# Search for a specified volume per atom among crystals of space group R3m that contain phosphorus

This memo describes a search among 13 crystals of space group R3m that contain phosphorus for one with a volume per atom of 24.2 Å³, within 0.3 Å³. Candidates are calculated one by one with PBE in the unnamed code. Each candidate is listed below together with its known mean atomic mass.

```
candidate      mean atomic mass (u)
Ga5AsP4                          55
Al2GaIn2P5                       51
Al4In4Sb3AsP4                    71
AlGa3As2P2                       56
InBSbP                           70
Ga5As2P3                         59
AlGaAsP                          51
Ga3InP4                          56
In4SbAsP2                        90
In5As2P3                         82
Al4GaP5                          33
Al5As2P3                         38
GaInBiP                         106
```

Earlier results for crystals of space group R3m that contain phosphorus show that those with a higher mean atomic mass mostly have a larger volume per atom. This guides the choice of the next candidate.

A first calculation, for In5As2P3, gives 27.7 Å³. With the result too high, a candidate with a lower mean atomic mass is selected, namely Ga5As2P3 at 59 u. It yields 22.0 Å³. A linear estimate from the last two results places the target near a mean atomic mass of 68 u. The closest remaining candidate is InBSbP, at 70 u. Its result is 22.3 Å³. Since the result falls short of the target, the next candidate should have a higher mean atomic mass. This is Al4In4Sb3AsP4 (71 u), which gives 27.3 Å³. After four runs, no untried candidate lies within the expected range of mean atomic mass, which runs from 70 u to 71 u. The nearest value recorded was 22.3 Å³, for InBSbP. The search therefore ends here without a result.